The aim is to find the pressure at which the mean nearest-neighbour distance of TiNb (R-3m) reaches 2.900 Å, to within 0.003 Å. This is answered with PBE calculations in VASP 6.6.1. Calculations can be run only at the following settings: 0, 2.5, 5 and 10 GPa.

Run one is made at 0 GPa and gives 2.936 Å. The value so far is too high. Since pressure usually brings the atoms closer together, the next setting lies on the side this indicates, and 5 GPa gives 2.902 Å. This run, at 5 GPa, gives 2.902 Å, which is close enough to 2.900 Å. The search took two runs.